Calculations in CP2K 2026.2 with LDA are used here. They should find the strain along [010] under uniaxial stress at which MgZnCdHg3Te6 (P1) reaches a mean nearest-neighbour distance of 2.724 Å, within 0.001 Å. The choice of settings is fixed. Calculations can be done at 0, +1.2, +2.4 and +3.6 %, and at no other values.

We start at 0 %. The result is 2.713 Å. Here the result is too low. It is known that stretching a crystal usually moves its atoms apart. Following this, we try +1.2 %. It yields 2.717 Å. Draw a straight line through the last two results. It hits the target at about +3.3 %. We run the nearest setting, +3.6 %, and get 2.724 Å. That is close enough to 2.724 Å. The search stops after three runs.

All runs so far appear in the next table. They are given in the order in which they were made.

```
strain (%)  mean nearest-neighbour distance (Å)
0                                         2.713
1.2                                       2.717
3.6                                       2.724
```